**Crystals of space group Cm screened by bulk modulus**

Task: among 11 crystals of space group Cm, find one with a bulk modulus of 102.1 GPa (tolerance 6.0 GPa). Method: PET-OMAD-S, in UPET, one candidate per run.

For each candidate, the volume per atom is already available from earlier calculations:

| candidate | volume per atom (Å³) |
|---|---|
| Ga3InN4 | 12.4 |
| W3Si5Ge | 13.6 |
| YAl2Ga3N6 | 12.0 |
| AlGa2In2SbAs4 | 26.0 |
| Si4Ge3SnC2 | 17.3 |
| Si4Ge2SnC3 | 15.1 |
| Y3Al3In2N8 | 11.7 |
| Si7Ge2C | 18.0 |
| Al6Sb3AsP2 | 24.9 |
| Bi3SbTe5Se | 32.2 |
| VW3CN3 | 10.9 |

Trend for crystals of space group Cm from earlier results: larger volume per atom, mostly lower bulk modulus. The candidates are chosen accordingly.

Run 1, VW3CN3: 293.2 GPa. Above the target, so the choice moves to a larger volume per atom. AlGa2In2SbAs4 (26.0 Å³) gives 56.2 GPa. The last two results, joined by a straight line, place the target near a volume per atom of 23.1 Å³. Al6Sb3AsP2, with 24.9 Å³, comes nearest and gives 61.7 GPa. Since the last result is too low, the next candidate has a smaller volume per atom: Si7Ge2C, at 18.0 Å³, giving 95.5 GPa. Estimate (straight line, last two results): volume per atom of 16.7 Å³. Remaining candidate closest to it: Si4Ge3SnC2, 17.3 Å³. Result: 101.4 GPa. Si4Ge3SnC2 meets the target with 101.4 GPa, after five runs.